We searched for the biaxial strain in the (0001) plane at which NaLiBrCl (R3m) had a maximum zone-centre phonon frequency without LO shift of 279 cm⁻¹, allowing a deviation of 2 cm⁻¹. All runs used PBE in the unnamed code. We restricted ourselves to -3, -1.5, 0, +1.5 and +3 %, because no calculations could be carried out at any other setting.

At 0 %, the first calculation gave 287 cm⁻¹. The result was too high. With only one point we could not know which way to go, so a second run at -1.5 % followed. It gave 296 cm⁻¹. A straight line through the last two runs reached the target at about +1.3 %. The nearest setting available was +1.5 %, which gave 279 cm⁻¹. This was within the tolerance, so the search stopped here.